### A crystal with the wanted minimum direct gap among crystals that contain hafnium

Task: among 8 crystals that contain hafnium, locate one whose minimum direct gap lies within 0.07 eV of 2.60 eV. Each candidate gets its own r2SCAN calculation in the unnamed plane-wave code. Before these calculations, another method, r2SCAN+D3(BJ), relaxes the crystal structures. The table below gives the mean atomic mass, known in advance, for each candidate.

```json
[
  {"candidate": "Zr3Hf2S10 (C2/m)", "mean atomic mass (u)": 63},
  {"candidate": "Hf3SeS5 (R3)", "mean atomic mass (u)": 86},
  {"candidate": "NaHf2HO5 (Cm)", "mean atomic mass (u)": 51},
  {"candidate": "ZrHf2Te2S4 (C2/m)", "mean atomic mass (u)": 92},
  {"candidate": "HfTiSe6 (Pm)", "mean atomic mass (u)": 88},
  {"candidate": "HfSnSe2S2 (P3m1)", "mean atomic mass (u)": 87},
  {"candidate": "HfTiO6 (Pm)", "mean atomic mass (u)": 40},
  {"candidate": "HfTiS6 (Pm)", "mean atomic mass (u)": 52}
]
```

Within crystals that contain hafnium, earlier results show that a higher mean atomic mass mostly means a smaller minimum direct gap. The search relies on this rule for these crystals only.

Zr3Hf2S10 goes first, with a minimum direct gap of 1.32 eV. The result lies below the target. Next is HfTiO6, whose mean atomic mass is lower (40 u), and it yields 2.64 eV. This is the crystal we want, and the search ends.